To find which of 10 phosphorus-doped crystals reaches a change in volume per atom of 3.62 % (within 0.20 %), I ran PBEsol in Quantum ESPRESSO on one candidate after another. The table below lists the distance to the site's neighbours of every candidate, as known from earlier calculations.

| candidate | crystal structure | defect | mean distance to neighbours (Å) |
|---|---|---|---|
| Zn6SeS5 | P3m1 | P-doped, cell of 48 atoms | 2.2964 |
| ZnHgO2 | P3m1 | P-doped, cell of 36 atoms | 2.3225 |
| ZnS | P6_3mc | P-doped, cell of 32 atoms | 2.3014 |
| ZrO2 | P2_1/c | P-doped, cell of 24 atoms | 2.5293 |
| GeO2 | P4_2/mnm | P-doped, −2% biaxial strain in the (001) plane, cell of 24 atoms | 2.1903 |
| CdSe | wurtzite | P-doped, cell of 36 atoms | 2.4845 |
| Cu4Te3Se | P-6m2 | P-doped, cell of 32 atoms | 2.4642 |
| Nb2WCN2 | P3m1 | P-doped, cell of 24 atoms | 2.3357 |
| Zn3Hg3Se2S4 | P3m1 | P-doped, cell of 36 atoms | 2.4242 |
| ZnO | P4_2/mnm | P-doped, cell of 32 atoms | 2.2514 |

Among phosphorus-doped crystals, a larger distance to the site's neighbours has mostly gone with a smaller change in volume per atom in earlier results. I relied on that when picking candidates.

For P-doped Cu4Te3Se, my first candidate, the change in volume per atom is −2.15 %.

That is too low. The next candidate has a smaller distance to the site's neighbours. It is P-doped GeO2, at 2.1903 Å, and it gives 4.73 %.

A straight line through the last two results puts the target at a distance to the site's neighbours of about 2.2345 Å. Of the candidates left, P-doped ZnO comes nearest with 2.2514 Å, and it gives 3.26 %.

I'm wrapping this up after three runs without finding a suitable crystal. The results and the search rule both put the distance to the site's neighbours I need between 2.1903 Å and 2.2514 Å, with 3.62 % as the goal. Of the remaining candidates, none lies in that interval. The best I have is P-doped ZnO, which came out at 3.26 %.